For Ga2PN (P-4m2), which pressure gives a density of 5.07 g/cm³ within 0.01 g/cm³? Calculations with r2SCAN+rVV10 in the unnamed code answer this. We can run at 0, 2, 4 and 8 GPa and at no other setting.

We begin at 0 GPa and get 4.99 g/cm³.

It is known that pressure raises the density. The value is too low, so 4 GPa is the next setting. It gives 5.14 g/cm³.

By a straight line through the last two results, the target lies at about 2.1 GPa. Closest setting: 2 GPa. It gives 5.07 g/cm³.

This falls within the tolerance, and the search is done.